**Looking through crystals of two elements for a crystal of the right maximum atomic orbital moment**

We want to find, among 10 crystals of two elements, one with a maximum atomic orbital moment of 0.015 μB (within 0.003 μB). Each candidate is calculated in turn using PBEsol+SOC in VASP 6.6.1. The atomic positions and cell shapes were taken from a prior r2SCAN relaxation.

From earlier calculations, the maximum atomic spin moment of each candidate is already known:

| candidate | max. spin moment of an atom (μB) |
|---|---|
| MnNi3 (Cu3Au type) | 3.17 |
| MnIr (P4/mmm) | 2.57 |
| VCu8 (I4/mmm) | 1.84 |
| TiAl5 (R32) | 0.24 |
| CoPt7 (Fm-3m) | 2.04 |
| LiNi8 (I4/mmm) | 0.56 |
| CoCu7 (P-6m2) | 1.12 |
| GaNi3 (Cu3Au type) | 0.25 |
| Ag4Mo (I4/m) | 2.00 |
| TiCu3 (Cu3Au type) | 0.59 |

Earlier results for crystals of two elements suggest that a larger maximum atomic spin moment usually goes with a larger maximum atomic orbital moment, and we use that to guide the choice.

First up is CoPt7, and its maximum atomic orbital moment is 0.048 μB.

The value is above the target. A crystal with a smaller maximum atomic spin moment is needed, so I took CoCu7 (maximum atomic spin moment of 1.12 μB), and it gives 0.104 μB.

For CoCu7 the result moved away from the target, which shows that the maximum atomic spin moment alone is not a reliable guide. Since the result is too high, I moved to a crystal with a smaller maximum atomic spin moment, namely TiAl5 (0.24 μB), which gives 0.004 μB.

From a straight line through the two most recent results, the target should sit at a maximum atomic spin moment of about 0.34 μB. The best match left is GaNi3 at 0.25 μB, giving 0.016 μB.

That is within tolerance, so this crystal is the answer to the search.